Searching crystals that contain oxygen for a given band gap

Which of these 13 crystals that contain oxygen reaches a band gap of 3.815 eV, within 0.100 eV? We find out by running HSE03 in VASP on one candidate after another. Before these calculations, the crystal structures were relaxed with a different method, PBEsol. The table below gives the mean atomic mass of each candidate, which is known beforehand.

| candidate | mean atomic mass (u) |
|---|---|
| CdCu2SnO4 (C2/m) | 53 |
| KHO (R3m) | 19 |
| LaAlO3 (P-6m2) | 43 |
| MgSc2Al2CdO8 (Pm) | 29 |
| LiCoO2 (P6_3mc) | 24 |
| GeSnO4 (P2_1/m) | 43 |
| TaAgO3 (R-3c) | 67 |
| CsO (Immm) | 74 |
| SrMnO3 (C222_1) | 38 |
| Ge2N2O (Cc) | 38 |
| CsK3Pb2O6 (Pm) | 63 |
| NbO2 (I4_1/a) | 42 |
| BaSc2ZrO6 (R32) | 41 |

We can use a trend from earlier results. For crystals that contain oxygen, the band gap is mostly smaller where the mean atomic mass is higher.

Our first calculation, for MgSc2Al2CdO8, gives 4.333 eV.

That is too high, so next we take a crystal with a higher mean atomic mass: Ge2N2O, whose mean atomic mass is 38 u. It gives 3.798 eV.

That matches 3.815 eV within the tolerance, so this crystal is our answer.